Biaxial strain in the (001) plane as a control parameter for the volume per atom of NbVO4 (Cmmm)

The aim was to identify the biaxial strain in the (001) plane at which NbVO4 (Cmmm) has a volume per atom of 10.686 Å³, within 0.010 Å³. To this end, PBEsol calculations were carried out with VASP 6.6.1. The available settings are restricted to -2.25, -1.5, -0.75 and 0 %.

The search was started at 0 %, where 10.771 Å³ was found. The value obtained so far was too high. Since stretching a crystal usually gives it more volume, the search moved to -0.75 %, which gave 10.684 Å³.

This result agrees with the target within the tolerance, so that no further runs were required. Exactly 10.686 Å³ would be reached at approximately -0.733 %, as estimated by interpolation between the runs.